### Selecting crystals that contain germanium by effective electron mass

Which of 10 crystals that contain germanium has an effective electron mass of 0.309 mₑ, within 0.020 mₑ? The effective electron mass is calculated with LDA in VASP, one candidate at a time. Crystal structures were taken from earlier PBEsol relaxations. Values of minimum direct gap from earlier calculations are available for all candidates and are shown in the following table.

| candidate | structure | minimum direct gap (eV) |
|---|---|---|
| Cd2GeSnO6 | R3 | 0.87 |
| Na2GeO3 | Cmc2_1 | 3.23 |
| ZnCdGe4O10 | Amm2 | 1.31 |
| ZrGeO4 | P4/nbm | 3.59 |
| Y2GeS4 | I-4m2 | 1.33 |
| Hf3Ge3N8 | R3 | 1.37 |
| Si3Ge3N8 | Pm | 3.32 |
| GeSO3 | P2_1/m | 3.18 |
| ZrHfGe2O8 | Amm2 | 1.06 |
| Si9Ge | Cm | 0.82 |

Earlier results for crystals that contain germanium show that those with a larger minimum direct gap mostly have a larger effective electron mass. This guides the choice of candidates.

For ZrGeO4, the first candidate, the effective electron mass comes out at 0.992 mₑ. That is too high, so a crystal with a smaller minimum direct gap comes next: Si9Ge, with a minimum direct gap of 0.82 eV. It gives 0.258 mₑ. A straight line through the last two results puts the target at a minimum direct gap of about 1.01 eV. Of the remaining crystals, ZrHfGe2O8 comes nearest (1.06 eV) and gives 0.256 mₑ. The result for ZrHfGe2O8 departs from the expected trend, which shows that the minimum direct gap is only a rough guide. The search proceeds. To bring the value up, ZnCdGe4O10 is chosen for its larger minimum direct gap of 1.31 eV. It yields 0.214 mₑ. For ZnCdGe4O10, the rule of thumb fails: the result moved away from the target. The minimum direct gap alone does not settle the matter, so the search goes on. Since the value is below the target, the next candidate has a larger minimum direct gap: Hf3Ge3N8 at 1.37 eV, giving 0.319 mₑ. With this result the crystal in question is found, after five runs.